Which share of Ba replaced by Sr gives Ba3PbO (Pm-3m) a density of 6.111 g/cm³, within 0.020 g/cm³, is determined here by calculations with r2SCAN in VASP 6.6.1. Runs could be performed at 0, 33.3, 66.7 and 100 % and at no other settings.

Starting at 66.7 %, the value obtained is 5.945 g/cm³. With the result too low and no direction yet known, a second run is made at 0 %, giving 6.247 g/cm³. On a straight line through the two latest results, the target falls at about 30 %, and the run at 33.3 %, the nearest available setting, gives 6.097 g/cm³. That result is within the tolerance, and no further runs were needed.